The question is at which biaxial strain in the (001) plane the strain normal to the plane of Sr2Sb2S3O2 (C2/m) reaches -1.194 %, within 0.100 %. Calculations with BEEF-vdW in VASP answer it. Runs are available only at -2.4, -1.2, +1.2 and +2.4 %.

The first run, at -1.2 %, gives 0.690 %. So far the result is too high. Because a crystal that is stretched in a plane usually gets thinner across it, the search moved to +2.4 %. That run gave -1.259 %. The target of -1.194 % is reached within the tolerance. The search ends here after two runs.